We look for the biaxial strain in the (010) plane that brings the density of TiAlCoMo (Pmmm) to 7.09 g/cm³ within 0.02 g/cm³, calculating with WC in GPAW. Calculations are available only at the following settings: -3, -1.5, 0, +1.5 and +3 %.

We begin at +3 %, which yields 6.76 g/cm³. Because stretching a crystal usually lowers its density, a result that is too low tells us which side to search next. The protocol takes +1.5 % and obtains 6.86 g/cm³. From the last two results a linear estimate of -1.9 % follows. The nearest available setting to this is -1.5 %, which gives 7.09 g/cm³. That is within the tolerance, and no further run is needed.